# Search over pressure for a target minimum direct gap of PbSb2O6 (P-31m)

I wanted to know at which pressure the minimum direct gap of PbSb2O6 (P-31m) reaches 2.20 eV, within 0.01 eV. I answered this with calculations using PBEsol in VASP 6.6.1. The answer has to come from runs at 0, 3, 6 and 12 GPa, as I cannot run at any other setting.

At 6 GPa, the first run gives 2.24 eV. That is too high, and one run does not show which way to go, so I made a second run at 12 GPa. It gives 2.20 eV. I accepted this value, since it lies within the tolerance, and made no further runs.